The aim is to find the biaxial strain in the (0001) plane at which SiGe5N8 (R-3m) has a density of 6.082 g/cm³, within 0.020 g/cm³. The runs were made with PBEsol in VASP. Only the settings 0, +1, +2 and +3 % are available for runs.

The first run, at 0 %, gives 6.180 g/cm³. Here the value is too high, and stretching a crystal usually lowers its density. This points to +1 % as the next setting, which yields 6.076 g/cm³. This is close enough to the target to fall within the tolerance, and the search finishes with two runs.